Finding the pressure that gives CsRbPtCl6 (F-43m) its wanted volume per atom

At which pressure does the volume per atom of CsRbPtCl6 (F-43m) reach 23.48 Å³, within 0.30 Å³? Calculations with PBEsol in VASP answer this. The available runs use 0, 2, 4 and 8 GPa, and nothing lies in between.

The search begins at 0 GPa, which gives 28.19 Å³. The current result is too high. Since pressure lowers the volume per atom, the next run moves to 2 GPa, which gives 25.26 Å³. A linear estimate from the last two runs puts the target near 3.2 GPa. We run the nearest available setting, 4 GPa, and obtain 23.66 Å³. The search ends after three runs, at 4 GPa, where the value of 23.66 Å³ meets the target of 23.48 Å³.